Searching crystals that contain zinc for a crystal with a wanted volume per atom

We search 10 crystals that contain zinc for one with a volume per atom of 24.6 Å³ (to within 0.7 Å³), calculating candidates one by one with optB86b-vdW in VASP. Each candidate's mean atomic mass is already available, as shown below.

| candidate | mean atomic mass (u) |
|---|---|
| Y3Mg2Zn (P-3m1) | 63 |
| Zn2AlAgSe2S2 (Fmm2) | 61 |
| CaZn2Sb2 (P-3m1) | 83 |
| NaZnSb (P4/nmm) | 70 |
| ZnNi (P4/mmm) | 62 |
| ZnPtSeO (R3m) | 89 |
| ZnCd2Te3 (Imm2) | 112 |
| ZnSnTe2 (R3m) | 110 |
| ZnHgSe2 (R3m) | 106 |
| LiZn (CsCl type) | 36 |

Among crystals that contain zinc, a higher mean atomic mass has mostly gone with a larger volume per atom in earlier results. We use this to pick candidates.

1. CaZn2Sb2 comes first, and its volume per atom is 25.4 Å³.
2. The result is above the target. Next is Y3Mg2Zn, with a lower mean atomic mass of 63 u, giving 25.1 Å³.

That matches the target of 24.6 Å³, so this is the crystal sought.